For Cd5SeS4 (Imm2), we search for the share of Cd replaced by Zn that gives a Young's modulus of 65.5 GPa within 2.0 GPa. The calculations use PET-MAD-S 1.6 in UPET. The available settings are 20, 60, 80 and 100 %, and no others.

We start at 100 % and obtain 86.9 GPa. A first result above the target at the outermost setting leaves only one direction open. The search therefore turns to 60 % and finds 66.1 GPa. This is close enough to the target of 65.5 GPa, which ends the search after two runs.